Here the target is a lattice parameter a of 3.8949 Å for GeBiSb3S7 (P3m1), within 0.0020 Å, and the quantity we vary is the pressure. Calculations are done with r2SCAN+rVV10 in the unnamed plane-wave code. Keep in mind that calculations are available only at 0, 0.5, 1 and 2 GPa, so the answer has to be one of these settings.

We start at 0 GPa and obtain 3.9027 Å. So far the result is too high. Recall that pressure usually shortens the lattice parameters. Following that, we try 0.5 GPa next and obtain 3.8938 Å. That is within the tolerance, which ends the search after two runs.